## The defect formation energy of point defects in crystals that contain gallium: a screening for a specified value

From a set of 14 point defects in crystals that contain gallium, a crystal with a defect formation energy of 1.94 eV, within 0.10 eV, is to be found. For this, r2SCAN calculations in GPAW 26.7.0 are carried out on one candidate after another.

Values of the maximum shift of a host atom from earlier calculations are available for all candidates and are collected below.

| candidate | crystal structure | defect | max. shift of a host atom (Å) |
|---|---|---|---|
| GaSe | – | Ga vacancy, sheet, cell of 35 atoms | 1.19 |
| Ga3AlAs4 | P3m1 | As vacancy (site 1 of 4), cell of 31 atoms | 0.51 |
| Zr2Ga | I4/mcm | Zr-on-Ga antisite, cell of 24 atoms | 0.06 |
| LuGa3 | Cu3Au type | Ga-on-Lu antisite, cell of 32 atoms | 0.06 |
| Al2GaInSe6 | R3 | Se vacancy (site 1 of 2), cell of 29 atoms | 1.31 |
| Ga2Te5 | I4/m | H interstitial, cell of 29 atoms | 0.35 |
| Ga7Te10 | R32 | Te vacancy (site 1 of 5), cell of 33 atoms | 0.40 |
| AlGaInAs3 | P3m1 | As-on-In antisite, cell of 24 atoms | 0.14 |
| AlGa7As8 | Pm | As vacancy (site 6 of 6), cell of 31 atoms | 0.73 |
| AlGa2As3 | Imm2 | Al-on-Ga antisite, cell of 30 atoms | 0.00 |
| AlGa4As5 | Cm | As vacancy (site 3 of 5), cell of 29 atoms | 0.70 |
| AlGaCu | half-Heusler | Cu-on-Ga antisite, cell of 24 atoms | 0.07 |
| Al2GaBAs4 | Pm | Ga vacancy, cell of 31 atoms | 0.35 |
| GaB2As3 | Imm2 | As vacancy (3-fold site), cell of 29 atoms | 2.53 |

Among point defects in crystals that contain gallium, earlier results indicate that a larger maximum shift of a host atom mostly goes with a higher defect formation energy. The search uses this as a guide. Beginning with the As vacancy in AlGa7As8, the calculation yields a defect formation energy of 3.80 eV. To bring the result down, a candidate with a smaller maximum shift of a host atom is needed. The next calculation is for the Al-on-Ga antisite in AlGa2As3, with a maximum shift of a host atom of 0.00 Å, and gives -0.35 eV. A linear estimate through the last two points indicates a maximum shift of a host atom of about 0.40 Å for the target. The remaining candidate nearest to this is the Te vacancy in Ga7Te10, at 0.40 Å, which gives 2.29 eV. The result lies above the target. Moving to a smaller maximum shift of a host atom, the next candidate is the As-on-In antisite in AlGaInAs3 (0.14 Å), which gives 1.91 eV. This satisfies the tolerance, so the crystal is the one sought. The search required four runs in total.